This memo describes a search among 15 crystals of space group C2 for one with a minimum direct gap of 1.8 eV, within 0.1 eV. Candidates are calculated one by one with PBEsol in Quantum ESPRESSO. The following table summarises the formation energy of the candidates, taken from earlier calculations.

```
candidate      formation energy (eV/atom)
SiSe2                               −0.26
Al5As2P3                            −0.52
K2Hg3Sn2S8                          −0.55
NaIn2CuTe2Se2                       −0.44
V2ZnCdS7                            −0.51
Ti2SiO6                             −2.98
YSc2B3N6                            −1.10
SiS2                                −0.53
ZrSi3O8                             −2.94
Si3SnO8                             −2.49
MgZn2O3                             −1.86
KCuH2O2                             −0.98
LiIn5Te8                            −0.35
CdHgSnSe2S2                         −0.36
AgAsO2                              −0.77
```

Previous results for crystals of space group C2 suggest that a higher formation energy is mostly accompanied by a smaller minimum direct gap. The next candidate is chosen on this basis. Starting with KCuH2O2, the calculation yields a minimum direct gap of 2.5 eV. Since the result exceeds the target, the next candidate should have a higher formation energy. This is V2ZnCdS7 (−0.51 eV/atom), which gives 0.5 eV. A linear estimate from the last two results places the target near a formation energy of −0.82 eV/atom. The closest remaining candidate is AgAsO2, at −0.77 eV/atom. Its result is 2.5 eV. Drawing a straight line through the two most recent results gives a formation energy of roughly −0.68 eV/atom. Among those left, K2Hg3Sn2S8 (−0.55 eV/atom) is nearest and yields 1.8 eV. This is the crystal that was sought, and the search ends.